The question here was which of the 13 crystals that contain magnesium reaches a minimum direct gap of 4.54 eV to within 0.10 eV. I used PBE+U in SIESTA and calculated the candidates one after the other. The crystal structures used here had already been relaxed with PBEsol.

Before calculating anything, I listed the known mean atomic mass of every candidate.

```
candidate  structure  mean atomic mass (u)
Mg4SiSnO8      F-43m                  26.6
Mg2GeO4        P-3m1                  26.5
MgZnCo4O8      F-43m                  32.4
MgZnIr4O8      F-43m                  70.5
MgZnRh4O8      F-43m                  45.0
MgMn2O4         Fddd                  28.3
Mg2SnO4        P-3m1                  33.0
MgHfO3        I4/mcm                  50.2
Mg4TiSnO8      F-43m                  28.0
Mg4ZrSnO8      F-43m                  31.1
Mg2SiO4        P-3m1                  20.1
MgTiO3        I4/mcm                  24.0
Mg2TiO4        P-3m1                  22.9
```

I chose the next candidate based on earlier results for crystals that contain magnesium, where a higher mean atomic mass usually comes with a smaller minimum direct gap. For MgTiO3, the first candidate, I got a minimum direct gap of 2.79 eV. This was too low, so I chose a crystal with a lower mean atomic mass next: Mg2SiO4, whose mean atomic mass is 20.1 u. It gave 4.76 eV. The straight line through the two most recent results meets the target at a mean atomic mass of about 20.5 u. The nearest candidate still left was Mg2TiO4 (22.9 u), which gave 4.48 eV. That meets the target of 4.54 eV within the tolerance, so this is the crystal I wanted, found after three runs.